### Screening crystals that contain silicon for a target density

The question here is which of 10 crystals that contain silicon has a density of 1.568 g/cm³, within 0.300 g/cm³, where the density is calculated with MACE-MPA-0 in MACE one candidate at a time. We already have the mean atomic mass for all candidates, and it is listed here.

| candidate | structure | mean atomic mass (u) |
|---|---|---|
| Zr3HfSi4 | Pm | 70.56 |
| HfTi2MoSi4 | Pmm2 | 60.31 |
| HfSi2 | I4/mmm | 78.22 |
| Si2Ge3SnP8 | Pm | 45.75 |
| SiO2 | Cm | 20.03 |
| Hf2CoPd3Si4 | C222 | 84.75 |
| CuAuHg2Si2 | F222 | 119.64 |
| WSiSn | Cmcm | 110.21 |
| TaSiGe | P4mm | 93.89 |
| PdPt3Si8 | C2/m | 76.36 |

To pick candidates, we rely on what earlier results for crystals that contain silicon show: those with a higher mean atomic mass mostly also have a higher density.

For PdPt3Si8, the first candidate, the calculation yields 7.787 g/cm³. The target lies below this value. The next crystal should have a lower mean atomic mass, and SiO2, at 20.03 u, is chosen. Its result is 1.720 g/cm³. This crystal meets the tolerance, and the search closes after two runs.